The aim is to find, among 9 crystals that contain nitrogen, one with a maximum zone-centre phonon frequency without LO shift of 715.00 cm⁻¹, within a tolerance of 7.00 cm⁻¹. The calculations use PBEsol in the unnamed plane-wave code and are done one candidate at a time. For all candidates the mean atomic mass is already known. It is listed here.

| candidate | structure | mean atomic mass (u) |
|---|---|---|
| Y2Sc5AlN8 | P4/mmm | 34 |
| Si3N4 | P6_3/m | 20 |
| NbN | wurtzite | 53 |
| Ti2VCN2 | P3m1 | 31 |
| ZrMo3N4 | P-3m1 | 54 |
| TaMo2N3 | R32 | 69 |
| Ga4CN2O | I-42m | 42 |
| ScAl2GaN4 | Pm | 28 |
| VMo3N4 | P-6m2 | 49 |

The choice is guided by what earlier results show for crystals that contain nitrogen: where the mean atomic mass is higher, the maximum zone-centre phonon frequency without LO shift is mostly lower.

The first candidate is Ti2VCN2, whose maximum zone-centre phonon frequency without LO shift comes out at 679.54 cm⁻¹.

The value lies below the target. The next candidate, ScAl2GaN4, has a lower mean atomic mass of 28 u and yields 712.81 cm⁻¹.

This crystal meets the target of 715.00 cm⁻¹, and the search stops after two runs.